LDA calculations with SIESTA 5.4.2 locate the biaxial strain in the (10-10) plane giving ZnS (P6_3mc) a volume per atom of 19.127 Å³ (tolerance 0.030 Å³). Calculations are available only at -0.8, 0, +0.8 and +1.6 %.

At 0 %, the result is 18.959 Å³.
With the value too low, the next step follows from physics: stretching a crystal usually gives it more volume. Hence +1.6 %, giving 19.304 Å³.
From a straight line through the last two points, the target lies near +0.78 %. The run at +0.8 %, closest to it, yields 19.130 Å³.
This is within tolerance of the target, and no further runs are needed.